Selecting among crystals that contain boron by their elastic constants C44

Among 12 crystals that contain boron, I look for an elastic constant C44 of 70.0 GPa within 9.0 GPa. Each candidate is calculated in turn with r2SCAN+rVV10 in VASP 6.6.1. The volume per atom of each candidate is known from earlier calculations and is listed in the table below.

| candidate | structure | volume per atom (Å³) |
|---|---|---|
| BPO4 | I-4 | 10.3 |
| NbB2 | P6/mmm | 9.3 |
| LuB6 | Pm-3m | 9.6 |
| YB6 | Pm-3m | 9.7 |
| BP | R3m | 16.4 |
| HfB2 | P6/mmm | 9.8 |
| Sc3PbB | Pm-3m | 20.4 |
| HfRh3B | Pm-3m | 13.7 |
| LaRh3B | Pm-3m | 15.4 |
| InBSbP | R3m | 21.7 |
| BAs | P-6m2 | 18.6 |
| VB2 | P6/mmm | 7.8 |

Among crystals that contain boron, a larger volume per atom has mostly gone with a lower elastic constant C44 in earlier results, and I rely on this to choose among the candidates. A first calculation for HfB2 yields 276.9 GPa. The result exceeds the target. I therefore choose Sc3PbB, whose volume per atom is larger at 20.4 Å³, and obtain 65.1 GPa. This crystal matches the target of 70.0 GPa within the tolerance, so it is the one I was looking for. The search took two runs.